Which biaxial strain in the (10-10) plane gives MgZn5O6 (P31m) the minimum direct gap we want

Here's the question. At what biaxial strain in the (10-10) plane does the minimum direct gap of MgZn5O6 (P31m) reach 1.013 eV, within 0.006 eV? We answer it with PBE calculations in GPAW 26.7.0. We can't pick any setting we like. We can run at -1, 0, +1 and +2 %, and only there.

Let's begin at 0 %. We get 1.140 eV.

The value is too high. To see which way it moves, we need a second run. At +2 % it's 1.017 eV.

Close enough to 1.013 eV. We can stop.